This search asks which pressure gives AlN (rock salt) a volume per atom of 8.30 Å³, to within 0.01 Å³. Each step is a SevenNet-l3i5 calculation in SevenNet 0.13.0. Only the settings 0, 1.5, 3 and 6 GPa are available for calculation.

Starting at 0 GPa, we get 8.39 Å³. So far the result is too high, and physics points the way: pressure lowers the volume per atom. The search therefore tries 3 GPa and obtains 8.30 Å³. That meets the target of 8.30 Å³ within the tolerance, so no further runs are needed.